A crystal with a chosen maximum zone-centre phonon frequency without LO shift, picked from crystals of space group P3

Target: a maximum zone-centre phonon frequency without LO shift of 241 cm⁻¹, within 40 cm⁻¹. Candidates: 12 crystals of space group P3. Each is calculated in turn with PET-OMAD-S in UPET 0.3.1. The mean atomic mass is known for all candidates and is given here.

```
candidate    mean atomic mass (u)
HfSi2GeO8                   36.27
Hf4TiTa5Si6                114.69
La3Ga2TlPb3                153.57
Si3Ge3N8                    29.59
Hf4Ta5VSi6                 114.89
Hf4Ta5MoSi6                117.70
Si2GeSnO8                   31.29
Si5Ge7                      54.07
Ge7Pb5                     128.70
ZrSi2GeO8                   29.00
Hf4Ta5NbSi6                117.51
TiSi2GeO8                   25.39
```

For crystals of space group P3, earlier results indicate that the maximum zone-centre phonon frequency without LO shift is mostly lower where the mean atomic mass is higher. The search uses this to decide which candidate to try. La3Ga2TlPb3 is calculated first. It gives 147 cm⁻¹. Too low. Next is a crystal with a lower mean atomic mass, Ge7Pb5 at 128.70 u. Result: 230 cm⁻¹. This is the crystal searched for. The search ends.